For Ta3W3N4 (P4mm), find the strain along [110] under uniaxial stress that gives a volume per atom of 11.56 Å³, within 0.01 Å³. Method PBEsol, program VASP 6.6.1. Choice of setting is restricted to -1, -0.5, 0, +0.5 and +1 %.

The first setting, 0 %, gives 11.50 Å³.

Because stretching a crystal usually gives it more volume and the current value is too low, +0.5 % is tried next. It gives 11.53 Å³.

A straight line through the last two results points to about +1.00 %. +1 % is the nearest setting and gives 11.56 Å³.

This lies within tolerance. No further runs are needed.

Each run made so far appears below, in the order it was made.

```
strain (%),volume per atom (Å³)
0,11.50
0.5,11.53
1,11.56
```